# How to find the strain along [0001] under uniaxial stress that gives ZnCd4TeSe4 (R3m) a wanted uniaxial stress

Here we search for the strain along [0001] under uniaxial stress that gives ZnCd4TeSe4 (R3m) a uniaxial stress of −1.114 GPa, with a tolerance of 0.100 GPa, by running MACE-MPA-0+D3(BJ) calculations in MACE. Runs are available at -2, -1, +1 and +2 % and at no other settings.

Our starting point is +2 %, which gives 1.139 GPa. The result is too high, and more stretching needs more tensile stress. Following that, we choose +1 % for the next run and obtain 0.561 GPa. Drawing a straight line through the last two results, we expect the target near −1.9 %. We run at −2 %, the closest setting we can use, and get −1.086 GPa. This lies within the tolerance, so we are done.